# Finding the right biaxial strain in the (001) plane for a target density of Ba2ZrTiO6 (Fm-3m)

The question here: at what biaxial strain in the (001) plane does the density of Ba2ZrTiO6 (Fm-3m) reach 5.857 g/cm³, within 0.020 g/cm³? We answer it with rigid-ion Morse calculations in LAMMPS. Calculations can be done at 0, +1.5, +3 and +4.5 % and at no other settings.

The first run, at 0 %, gives 6.174 g/cm³. The current value is too high. From physics, stretching a crystal usually lowers its density, so the search moves on to +3 %. The result is 5.965 g/cm³. Drawing a straight line through the last two results, we expect the target at about +4.6 %. At +4.5 %, the nearest setting we can use, the result is 5.854 g/cm³. That meets the target, so we stop after three runs.